Finding the pressure that gives Ca2FeMoSi2 (P-4m2) a target lattice parameter a

The task is to find the pressure at which Ca2FeMoSi2 (P-4m2) has a lattice parameter a of 3.850 Å, to within 0.004 Å. The calculations use PBEsol in GPAW. Our choice is restricted to 0, 1.5, 3 and 6 GPa, because these are the only settings at which a run can be done.

At 0 GPa, the starting point, the result is 3.927 Å.

The current value is too high, and since pressure usually shortens the lattice parameters, we choose 3 GPa for the next run. It yields 3.886 Å.

The linear estimate from the two latest results is about 5.6 GPa. The closest setting to that is 6 GPa, which gives 3.849 Å.

Since this lies within the tolerance, we stop here.